Search for a target maximum zone-centre phonon frequency without LO shift among crystals of four elements

The target was a maximum zone-centre phonon frequency without LO shift of 396 cm⁻¹, within 20 cm⁻¹, and the candidates were 12 crystals of four elements. I calculated them one at a time with PBEsol in VASP 6.6.1.

The bulk modulus of each candidate was already known from earlier calculations:

| candidate | structure | bulk modulus (GPa) |
|---|---|---|
| Al2InAs2P | I-4m2 | 72 |
| KLaZr2O6 | Pmm2 | 144 |
| CdHgTeS | P4/mmm | 67 |
| Ga4InSbAs4 | R3m | 61 |
| Zr2Nb2CN | P4mm | 196 |
| ScTaPb2O6 | Amm2 | 121 |
| K2Be2SbAs | P-6m2 | 37 |
| AlGa3P3N | R3m | 100 |
| CsRbHfI6 | F-43m | 11 |
| CdHg2Te2S | P3m1 | 45 |
| TiNb2CN2 | Amm2 | 293 |
| TaNbTl2O6 | P4/mmm | 198 |

Earlier results for crystals of four elements showed that those with a higher bulk modulus mostly had a higher maximum zone-centre phonon frequency without LO shift, so I used that to guide the choice.

The search began with KLaZr2O6, for which I got 747 cm⁻¹.

Too high, so I moved to a lower bulk modulus and tried CsRbHfI6, whose bulk modulus is 11 GPa. The result was 152 cm⁻¹.

A straight line through the last two results put the target at a bulk modulus of about 66 GPa. Of the crystals left, CdHgTeS came nearest (67 GPa), and it gave 166 cm⁻¹.

The result was below the target, so the next candidate needed a higher bulk modulus. I chose AlGa3P3N (100 GPa), which gave 561 cm⁻¹.

Joining the last two results with a straight line gave about 86 GPa for the bulk modulus needed. I picked Al2InAs2P (72 GPa), the nearest one left, and got 397 cm⁻¹.

The result was within the tolerance, so the search among the crystals ended here after five runs.